## Determination of the biaxial strain in the (0001) plane that yields a prescribed volume per atom in Sc2InN3 (P-3m1)

A sequence of runs with PBE in VASP 6.6.1 is carried out to identify the biaxial strain in the (0001) plane at which the volume per atom of Sc2InN3 (P-3m1) equals 11.68 Å³ within 0.04 Å³. The settings considered here are restricted to -2.4, -1.2, 0, +1.2 and +2.4 %.

Starting at 0 %, the calculation gives 12.03 Å³. It is known that stretching a crystal usually gives it more volume. With the current value too high, the calculation was therefore repeated at -2.4 %, which yielded 11.60 Å³. The target is bracketed by -2.4 % and 0 %. At -1.2 %, which lies in between, 11.82 Å³ is obtained. The search therefore ends without a suitable setting. Although 11.68 Å³ is bracketed by the results for -2.4 % and -1.2 %, neither is close enough. -2.4 % comes nearest, giving 11.60 Å³. By linear interpolation, the target would be reached at about -2.0 %.